Search for a target elastic constant C11 among crystals that contain tantalum

Which of 15 crystals that contain tantalum comes to an elastic constant C11 of 233 GPa, within 10 GPa, was determined through successive PET-OMAD-S calculations in UPET 0.3.1, one candidate per run. The table below lists the candidates together with their formation energy, taken from earlier calculations.

| candidate | formation energy (eV/atom) |
|---|---|
| TaVN (P3m1) | -0.98 |
| TaNbVC3 (I4mm) | -0.58 |
| TaWSiC (R3m) | -0.22 |
| Ta2NbCN2 (P3m1) | -1.03 |
| Hf2Ta2CN3 (P-6m2) | -1.31 |
| TaMoCN (R3m) | -0.59 |
| TaWMoN3 (P3m1) | -0.73 |
| Ti3Ta3Si2B (P-62m) | -0.64 |
| Ta3SiGe2 (P-3m1) | -0.05 |
| Ta5VC6 (P-3m1) | -0.65 |
| YTaGa3Ag3 (P-4m2) | -0.14 |
| TaW2N3 (R32) | -0.68 |
| TiTa2NbC4 (I-4m2) | -0.78 |
| TaNb2CN2 (P-6m2) | -1.03 |
| TaV4Mo (F-43m) | -0.06 |

Among crystals that contain tantalum, a higher formation energy has in earlier results mostly gone with a lower elastic constant C11, which served as a guide in choosing the next candidate.

1. The search begins with TaW2N3, which gives 556 GPa.
2. The result lies above the target, and the search moves to a higher formation energy. For TaV4Mo (-0.06 eV/atom) the calculation yields 286 GPa.
3. This is too high, so a crystal with a higher formation energy is taken next: Ta3SiGe2, with a formation energy of -0.05 eV/atom. It gives 227 GPa.

This crystal is therefore the one that was sought, and the search ended there.